At which pressure does the volume per atom of Si6SnC3 (Cm) come to 13.126 Å³? The tolerance is 0.040 Å³. Runs are done with PBEsol in the unnamed plane-wave code. The available settings are 0, 3, 6 and 9 GPa. No others can be run.

The search starts at 0 GPa, which gives 13.669 Å³. The result is too high. From physics, pressure lowers the volume per atom. That points to 3 GPa as the next setting. 3 GPa gives 13.370 Å³. A straight line through the last two runs reaches the target at about 5.4 GPa. The nearest available setting is 6 GPa. It gives 13.104 Å³. This is within the tolerance. The search ends here.

Each run from the steps above is listed here. The order is the order of the runs.

```
pressure (GPa)  volume per atom (Å³)
0                             13.669
3                             13.370
6                             13.104
```